**A target net spin moment per atom among crystals that contain cobalt**

The task is to find, among 12 crystals that contain cobalt, one with a net spin moment per atom of 1.916 μB, give or take 0.080 μB. Each candidate is calculated in turn with r2SCAN in the unnamed plane-wave code. The atomic positions and cells come from an earlier relaxation with PBE.

The density of states near the Fermi level of every candidate is known from previous calculations. Here they are.

| candidate | DOS within 0.2 eV of the Fermi level (states/eV per atom) |
|---|---|
| Al2CoNi (P4/mmm) | 0.35 |
| Fe2CoNi (Cm) | 0.68 |
| BaMnCoGe2 (Fdd2) | 0.63 |
| MnCo2Pd (P4mm) | 0.59 |
| Co3Mo (P6_3/mmc) | 0.67 |
| ScTaFeCo (P4mm) | 0.45 |
| Eu3CoO4 (Pm-3m) | 1.20 |
| CrCoAs (P-62m) | 0.52 |
| Fe2Co3Ni2 (I4mm) | 0.79 |
| Fe3Co2Ni (P4/mmm) | 0.81 |
| Al2CoRh (P4/mmm) | 0.27 |
| FeCo9 (Amm2) | 0.90 |

Among crystals that contain cobalt, a higher density of states near the Fermi level usually goes with a larger net spin moment per atom. The search uses this as a guide.

The search opens with Co3Mo. Its net spin moment per atom is 0.467 μB. This is below the target. A candidate with a higher density of states near the Fermi level should help, and Eu3CoO4 has one, at 1.20 states/eV per atom. Its result is 2.759 μB. Drawing a straight line through the last two results suggests a density of states near the Fermi level of about 1.01 states/eV per atom. Next is FeCo9, which comes nearest with 0.90 states/eV per atom. It returns 1.856 μB. That makes this crystal the answer. It took three runs to find it.